# Searching films that contain germanium for a given work function

The aim is to find, among 9 films that contain germanium, one with a work function of 4.58 eV (tolerance 0.04 eV). Each candidate is calculated in turn with PBE in VASP 6.6.1.

Known mean nearest-neighbour distances from earlier calculations, per candidate:

| candidate | crystal structure | film | mean nearest-neighbour distance (Å) |
|---|---|---|---|
| WMoSi3Ge(110) | P4mm | 6.9 Å | 2.55 |
| WSiGe(100) | Cmmm | 9.3 Å | 2.56 |
| Ce2Al2SiGe(010) | Imm2 | 4.2 Å | 2.65 |
| NiPdSiGe(100) | Pmn2_1 | 10.1 Å | 2.36 |
| MnGe(001) | P2_13 | 4.8 Å | 2.47 |
| LaAlGe(110) | I4_1md | 7.7 Å | 2.72 |
| YPdGe(110) | half-Heusler | 6.8 Å | 2.66 |
| CeNi2SiGe(100) | I4mm | 6.1 Å | 2.42 |
| Si2GeC(11-20) | P3m1 | 5.3 Å | 1.99 |

The choice is guided by earlier results for films that contain germanium, where a larger mean nearest-neighbour distance mostly came with a smaller work function.

1. Starting with LaAlGe(110), the work function comes out as 3.56 eV.
2. Since the value is too low, a smaller mean nearest-neighbour distance is needed. NiPdSiGe(100), with 2.36 Å, gives 4.58 eV.

That is close enough to 4.58 eV to be within the tolerance, so this crystal is the one sought.